Finding the pressure that gives BaCa2Ti3O9 (Cmmm) a chosen lattice parameter a

At which pressure does the lattice parameter a of BaCa2Ti3O9 (Cmmm) reach 5.510 Å, within 0.003 Å? Calculations with r2SCAN in VASP answer this. The choice is limited to 0, 1.5, 3, 4.5 and 6 GPa, since these are the only settings at which runs can be made.

Starting at 0 GPa, the calculation gives 5.537 Å. Here the value is too high, and pressure usually shortens the lattice parameters. This points to 3 GPa as the next setting, which yields 5.509 Å. Since this falls within the tolerance, the search is complete after two runs. An interpolation between the runs places the exact value of 5.510 Å at about 2.89 GPa.